### Determination of the biaxial strain in the (001) plane at which CaCoNiGe2 (I-4m2) attains a specified net spin moment per atom

At which biaxial strain in the (001) plane does the net spin moment per atom of CaCoNiGe2 (I-4m2) come to 0.123 μB, to within 0.007 μB? This is answered here by PBEsol calculations using the unnamed plane-wave code. No settings other than -3, -2, -1 and 0 % are available for runs.

The initial run is carried out at -2 % and gives 0.076 μB. The value is below the target, and the direction of change is not yet known, so -1 % is tried next. It gives 0.122 μB. The result agrees with the target, 0.123 μB, to within the tolerance. The search is therefore stopped.